Using Quantum ESPRESSO 7.5 with PBEsol, we search for the strain along [1-100] under uniaxial stress at which the volume per atom of MgZnO2 (R-3m) equals 9.60 Å³ within 0.01 Å³. Calculations can only be run at the following settings: -1.6, -0.8, 0, +0.8 and +1.6 %.

We start at 0 %, which gives 9.53 Å³.

The current value is too low, and stretching a crystal usually gives it more volume. This points towards +0.8 %, where the result is 9.57 Å³.

A straight line through the last two runs reaches the target at about +1.40 %. The nearest available setting is +1.6 %, which gives 9.60 Å³.

As this falls within the tolerance, we stop the search, having made three runs in total.

The following table gathers the runs described above, listed in the order they were done.

| strain (%) | volume per atom (Å³) |
|---|---|
| 0 | 9.53 |
| 0.8 | 9.57 |
| 1.6 | 9.60 |